Which share of Li replaced by Na gives LiF (rock salt) a volume per atom of 12.07 Å³, within 0.20 Å³? Runs with r2SCAN+rVV10 in the unnamed plane-wave code settle this. The runs are restricted to 0, 25, 75 and 100 %, and no other settings are available.

Starting at 0 %, the calculation gives 7.84 Å³.
Since the first run was already at an end of the range and came out too low, all remaining settings lie on one side. 75 % is next and gives 11.15 Å³.
A straight line through the two latest results meets the target near 96 %, so the next run is at 100 %: 11.94 Å³.
This falls within the tolerance, which ends the search.

Below is a summary of every run, listed in the order in which it was done.

| share replaced (%) | volume per atom (Å³) |
|---|---|
| 0 | 7.84 |
| 75 | 11.15 |
| 100 | 11.94 |